# Screening crystals of three elements by Debye temperature

To find which of 13 crystals of three elements comes within 8.0 K of a Debye temperature of 348.1 K, I ran PBE+D3 in SIESTA for one candidate at a time.

The volume per atom for each candidate, from earlier calculations:

```
candidate  structure  volume per atom (Å³)
Zn2TeSe         P3m1                  26.4
Ga2AsP         P-4m2                  22.2
Ga4AsP3        P-43m                  21.5
Rb4ClF3        Pm-3m                  27.6
GaAlSb2        P-4m2                  29.8
CdHgS2         P-4m2                  25.1
Li4AsH        I4_1/a                  14.4
AlInAs2        P-4m2                  26.2
Zn3CdSe4        P3m1                  24.6
HgCdTe2        P-4m2                  34.3
K3LiBr4        Pm-3m                  33.3
GaInP2         P-4m2                  23.5
LiInTe2        I-42d                  32.9
```

Among crystals of three elements, a larger volume per atom has mostly gone with a lower Debye temperature in earlier results. That guided the choice here.

For AlInAs2, the first candidate, the result is 295.0 K.

That is too low, so the next candidate has a smaller volume per atom: Ga2AsP, at 22.2 Å³. It gives 365.1 K.

The last two results give a linear estimate of about 23.2 Å³ for the volume per atom. Among the remaining candidates, GaInP2 is nearest at 23.5 Å³. It gives 343.7 K.

This crystal is the one being sought, so the search ends after three runs.